Which of 15 films with (0001) faces has an ionisation energy of 6.329 eV, within 0.200 eV? To find out, the ionisation energy is calculated for one candidate at a time with PBE in CP2K 2026.2. Before these calculations, the crystal structures had been relaxed with a different method, namely PBEsol. From earlier calculations, we know the band gap of each candidate. The values are collected in the table below.

```
candidate       crystal structure                    film  band gap (eV)
Sr3GaN3(0001)              P6_3/m                  13.4 Å          0.716
TiNiO3(0001)                  R-3                   9.0 Å          0.817
AlGaO3(0001)                  R-3                  17.7 Å          3.827
Sr3AlN3(0001)              P6_3/m                  13.3 Å          0.655
In2O3(0001)                  R-3c                  12.1 Å          1.306
SnO2(0001)                 P3_221                  10.4 Å          1.877
LiNbO3(0001)                  R-3                   9.5 Å          4.054
Ge(0001)                 P6_3/mmc         6.6 Å, H-capped          0.708
Ga2O3(0001)                  R-3c                  11.2 Å          2.813
GeO2(0001)                 P3_221                  19.0 Å          3.396
LaCl3(0001)                P6_3/m                   8.6 Å          4.572
GaInO3(0001)                  R-3                  18.8 Å          1.715
Mg2Pt3O8(0001)               R-3m                  14.5 Å          1.361
AlGa3O6(0001)                   –  9 Å, Al at the surface          3.108
YGa3O6(0001)                    –   9 Å, Y at the surface          1.657
```

In earlier results for films with (0001) faces, a larger band gap has mostly been accompanied by a higher ionisation energy. We use this trend to decide which of the candidates to examine. The first candidate is Sr3AlN3(0001), and its ionisation energy comes out as 3.324 eV. That result is too low, so a crystal with a larger band gap comes next: AlGa3O6(0001), whose band gap is 3.108 eV. It gives 6.979 eV. A straight line through the last two results puts the target at a band gap of about 2.672 eV. Of the candidates left, Ga2O3(0001) comes nearest, at 2.813 eV, and it gives 6.964 eV. Being above the target, the result points toward a smaller band gap, so we calculate GaInO3(0001) (1.715 eV) and find 6.277 eV. With that, the search is over, since this crystal matches the target within the tolerance after four runs.